The runs below search for the biaxial strain in the (100) plane that gives Zr2TiGeO8 (Cm) a density of 4.409 g/cm³, allowing 0.007 g/cm³ either way. They were done with rigid-ion Morse in LAMMPS. The data set contains runs for 0, +1, +2 and +3 %, and for no other settings.

The search starts at 0 %, where the result is 4.454 g/cm³.

So far the value is too high. It is known that stretching a crystal usually lowers its density. This points to +1 % as the next setting, and the run there gives 4.405 g/cm³.

Since this falls within the tolerance, the search is complete.